**Tuning the mean nearest-neighbour distance of Zn2SeS (P-4m2) by biaxial strain in the (110) plane**

At which biaxial strain in the (110) plane does the mean nearest-neighbour distance of Zn2SeS (P-4m2) come to 2.363 Å, within 0.001 Å? Calculations with revPBE+D3 in SIESTA 5.4.2 are used to answer this. Results can be obtained for 0, +0.8, +1.6 and +2.4 %, and for no setting in between or beyond.

The first run, at 0 %, gives 2.359 Å. The last result is too low. Given that stretching a crystal usually moves its atoms apart, the search moves to +0.8 %. This setting yields 2.363 Å. This meets the target within the tolerance. The search ends after two runs.